The formation energy is to be calculated with PBEsol in GPAW, one crystal at a time, until one of 11 crystals that contain germanium is found with a value of 0.1687 eV/atom, within 0.0400 eV/atom. For each candidate, the table lists the volume per atom obtained in earlier calculations.

```
candidate          volume per atom (Å³)
Si5Ge4SnC2 (Pm)                    17.6
GeSnPbC (Pmm2)                     23.0
NiPdGe (P6_3/mmc)                  13.3
Ge5Se3S2 (Immm)                    20.4
Ge2SnAs (Pmm2)                     20.8
GePb3C2 (I-4m2)                    22.4
Ge7Pb (Pmm2)                       24.9
ZrGeSn2O8 (Pm)                     11.6
Si3GeSn (Cm)                       23.2
CoAuSiGe (Pmn2_1)                  14.6
Ge2Sn (I4/mmm)                     20.8
```

Earlier results for crystals that contain germanium show that those with a larger volume per atom mostly have a higher formation energy. This guides the choice of the next candidate.

Ge5Se3S2 is calculated first, and its formation energy is -0.2611 eV/atom. The value is too low, so the search turns to a larger volume per atom: GePb3C2, at 22.4 Å³, gives 1.1627 eV/atom. The result lies above the target, which points to a smaller volume per atom. The next candidate is Ge2SnAs, with 20.8 Å³, and it gives 0.1340 eV/atom. That is within the tolerance, so this is the crystal the search was meant to find.